At which strain along [0001] under uniaxial stress does Ga2CS (R3m) reach a mean nearest-neighbour distance of 2.075 Å, within 0.001 Å? I worked this out with MACE-MPA-0 calculations in MACE. Runs are possible at -2, -1, 0, +1 and +2 % and at no setting in between.

First I tried +1 % and got 2.072 Å. With the current value too low, and given that stretching a crystal usually moves its atoms apart, the sensible next step was +2 %. It produced 2.076 Å. This lands close enough to the target of 2.075 Å, and the search ended after two runs.